The question is which of 14 crystals of space group P4/mmm has a transverse speed of sound of 1.96 km/s, within 0.10 km/s. The transverse speed of sound is calculated with PET-OMAD-S in UPET 0.3.1, one candidate at a time.

For each candidate the mean nearest-neighbour distance is already known from earlier calculations, and these values are collected in the following table.

```
candidate    mean nearest-neighbour distance (Å)
Ti2TaAl5                                  2.7642
TiAlC2                                    2.1394
BaSrZr2O6                                 2.2405
NbAlRu2                                   2.6433
K2PdBr4                                   2.7033
Hf2CN                                     2.2753
GaInS2                                    2.7051
TiTaW2                                    2.7525
CaPbTe2                                   3.1905
WMo                                       2.7192
Al2CuRh                                   2.5642
Ge2Sn2TeSe3                               2.9235
MgZnAu6                                   2.8429
GaPt6As                                   2.7534
```

Earlier results for crystals of space group P4/mmm point to a tendency for the transverse speed of sound to be lower when the mean nearest-neighbour distance is larger, and the search makes use of this.

1. The crystal GaInS2 comes first, and its transverse speed of sound turns out to be 2.07 km/s.
2. That is too high, so a crystal with a larger mean nearest-neighbour distance is chosen next: WMo, whose mean nearest-neighbour distance is 2.7192 Å. It gives 2.66 km/s.
3. Contrary to the rule of thumb, WMo took the result further from the target, which shows that the mean nearest-neighbour distance does not decide the matter alone. The search goes on. As the result is too high, the search moves to a larger mean nearest-neighbour distance and takes Ge2Sn2TeSe3 (2.9235 Å), which comes out at 1.96 km/s.

This result lies within the tolerance, and the crystal is the one sought.